## Memo: strain along [110] under uniaxial stress needed to reach a target volume per atom for LiZnAs (half-Heusler)

Target: a volume per atom of 17.123 Å³ for LiZnAs (half-Heusler), within 0.020 Å³. The setting varied is strain along [110] under uniaxial stress, and the volume per atom is calculated with PBEsol using Quantum ESPRESSO 7.5. Runs are available only at -2, -1, 0, +1 and +2 %.

First, at +1 %: 17.008 Å³.

The value so far is too low. Since stretching a crystal usually gives it more volume, the next run moves to +2 %, which gives 17.112 Å³. This lies within tolerance of the target of 17.123 Å³, and the search ends after two runs.